### Picking one of the crystals that contain nitrogen by its formation energy

The search covers 13 crystals that contain nitrogen, looking for a formation energy of -0.7138 eV/atom within 0.0500 eV/atom. I calculated the formation energy for one candidate at a time, with PW91 in SIESTA 5.4.2.

We already have the volume per atom of each candidate from previous calculations. They are:

```
candidate,volume per atom (Å³)
ZrTa2NbN4 (P2/m),11.152
K10BrN3 (P-6m2),36.177
Rb2Ti2Cu2PN3 (Fmm2),19.116
TiTaN2 (Imm2),10.435
Hf4CN2 (Cmme),13.757
Sc3In2N5 (I4/mmm),12.224
Al4Ga3As2N5 (R3m),14.049
HfNbN2 (R-3m),11.360
TaVN2 (P-6),10.476
Hf4AlN3 (P6_3/mmc),13.841
Y2Al3In3N8 (R-3m),11.882
Sc2InN3 (I4/mmm),12.152
AlGaAsN (P3m1),17.344
```

For crystals that contain nitrogen, earlier results suggest a trend: the volume per atom and the formation energy tend to rise together, so those with a larger volume per atom mostly have a higher formation energy. This guides which one to pick.

1. The first candidate is Hf4CN2, and its formation energy comes out at -1.4251 eV/atom.
2. The value is too low. Going to a larger volume per atom leads to Rb2Ti2Cu2PN3 at 19.116 Å³, which gives -0.7251 eV/atom.

This crystal is the answer, since its result is within the tolerance of the target.